Selecting from crystals of space group R3m by volume per atom

Among 13 crystals of space group R3m, we want one with a volume per atom of 15.611 Å³, give or take 1.000 Å³. The calculations use SevenNet-0 in SevenNet 0.13.0 and treat one candidate per run.

To guide the choice, here is the mean atomic mass of every candidate, known before the search.

| candidate | mean atomic mass (u) |
|---|---|
| ScZnAlO4 | 28.76 |
| Mg2Cu3O5 | 31.92 |
| Al7As6P | 47.81 |
| Al3In5P8 | 56.43 |
| CsGeBr3 | 89.05 |
| Cd4Te3Se | 113.93 |
| CsRb3Li2In2Cl12 | 52.91 |
| TaVCN | 64.48 |
| Ga2In3As3N2 | 73.67 |
| TaSi7C8 | 29.60 |
| NaNbO3 | 32.78 |
| TiBiO3 | 60.97 |
| AlB4P4N | 20.81 |

To choose the next candidate, the workflow relies on earlier results for crystals of space group R3m: in these, a higher mean atomic mass mostly comes with a larger volume per atom.

We start with Al7As6P, which gives 23.089 Å³. Too high, so we choose a lower mean atomic mass. The next candidate is ScZnAlO4 (28.76 u), which gives 11.146 Å³. A straight line through the last two results puts the target at a mean atomic mass of about 35.88 u. Of the candidates left, NaNbO3 comes nearest (32.78 u), and it gives 13.075 Å³. After three runs, the workflow stops without finding a suitable crystal. The earlier results and the search rule point to a mean atomic mass between 32.78 u and 47.81 u. No candidate left to try lies in that interval, and the nearest value we obtained was 13.075 Å³, for NaNbO3.